Mean nearest-neighbour distance of Zn4CdS5 (R3m) as a function of biaxial strain in the (10-10) plane

The biaxial strain in the (10-10) plane is sought at which the mean nearest-neighbour distance of Zn4CdS5 (R3m) comes to 2.310 Å, to within 0.002 Å. Runs use PBEsol with VASP. The entries for this crystal cover -2.4, -1.2, 0, +1.2 and +2.4 % and no other settings.

At 0 %, the starting point, the result is 2.336 Å.

The value so far is too high. Since stretching a crystal usually moves its atoms apart, the next run uses -1.2 %, which gives 2.323 Å.

By linear estimate from the last two runs, the target lies near -2.4 %. The run at -2.4 %, the closest setting available, gives 2.311 Å.

With this run the target of 2.310 Å is reached within the tolerance, after three runs in all.